Volume per atom among crystals of space group P-3m1

Here the candidates are 13 crystals of space group P-3m1, and the target is a volume per atom of 25.234 Å³ within 0.700 Å³. We compute it with PBEsol in GPAW 26.7.0 for one crystal at a time. As a guide we use the mean atomic mass, known for all candidates and listed below.

| candidate | mean atomic mass (u) |
|---|---|
| Pt3SnTe8 | 143.7 |
| Zr2NbN3 | 52.9 |
| La2SeO2 | 77.8 |
| Re2W | 185.4 |
| Ta2SnPbS4 | 102.0 |
| Cs2CdHgBr6 | 105.8 |
| Sr2NbAsTe6 | 110.9 |
| Na2CuCl3 | 36.0 |
| Ti3Be2Ga | 38.6 |
| Ga3Ni2 | 65.3 |
| PdPtSe2 | 114.9 |
| Zr2SN2 | 48.5 |
| InCuSn2 | 103.9 |

Among crystals of space group P-3m1, a higher mean atomic mass has so far mostly gone with a larger volume per atom. This guides the choice of the next candidate.

1. The first candidate is PdPtSe2, and its volume per atom comes out as 18.165 Å³.
2. The result is below target, so Pt3SnTe8, with a higher mean atomic mass of 143.7 u, is next. It gives 25.360 Å³.

That makes it the crystal we set out to find.